For TiSi2 (Fddd), the strain along [010] under uniaxial stress is sought at which the density equals 4.032 g/cm³, within 0.005 g/cm³. Calculations with PBE, carried out in VASP, provide the answer. It should be understood that results can be obtained solely at -1.5, -0.75, 0, +0.75 and +1.5 %.

The search begins at 0 %, where the value obtained is 4.062 g/cm³. The value obtained so far is too high. Since stretching a crystal usually lowers its density, the next run is made at +0.75 %, which gives 4.035 g/cm³. It agrees with the target of 4.032 g/cm³ within the tolerance, which concludes the search.